Selecting a crystal by net spin moment per atom from among crystals that contain phosphorus

This workflow searches 14 crystals that contain phosphorus for a net spin moment per atom of 0.532 μB, accepting results within 0.080 μB. Each candidate is calculated in turn with PBE+U in VASP.

For reference, the table below lists the volume per atom of every candidate, taken from earlier calculations.

```
candidate          volume per atom (Å³)
Gd3Pd20P6 (Fm-3m)                 16.05
EuFe2Ni3P3 (Cmcm)                 13.39
NaCrPO4 (R-3)                     13.55
LiNiPO4 (Pnma)                    10.11
ZnNi2P2O8 (Fddd)                  11.43
V2PO5 (C2/c)                      11.80
SrEu2AlP3 (Cmce)                  26.36
Gd3AlP3 (Cmce)                    22.27
VTlPO4 (C2/c)                     16.10
GdRe4P12 (Im-3)                   16.35
Na3VP2O8 (C2/c)                   11.84
Ca2MnP2O9 (C2/c)                  11.38
Ca2FePO6 (Cmc2_1)                 13.22
LiMnPO4 (Pnma)                    11.15
```

Earlier results for crystals that contain phosphorus show that those with a larger volume per atom mostly have a larger net spin moment per atom, and this guides the choice of the next candidate. The search starts with LiMnPO4. Its net spin moment per atom comes out at 0.000 μB. The last result is short of the target, so the search moves to NaCrPO4, which has a larger volume per atom (13.55 Å³). It returns 0.571 μB. As this falls within the tolerance, the search ends with this crystal after two runs.